The goal is a band gap of 0.68 eV for Al3Ga5Se6S2 (P3m1), within 0.03 eV. We vary the biaxial strain in the (0001) plane and calculate each setting with LDA in VASP 6.6.1. We take the structures from an earlier relaxation with PBE+D3(BJ). The workflow accepts only -1, 0, +1 and +2 % as settings, so the answer has to come from this list.

The first run, at 0 %, gives 0.88 eV.

This is too high, and one run does not show which way to go, so we try +2 % next. It gives 0.46 eV.

A straight line through the last two runs reaches the target at about +1.0 %. The nearest available setting is +1 %, which gives 0.66 eV.

This meets the target of 0.68 eV within the tolerance, which ends the search after three runs.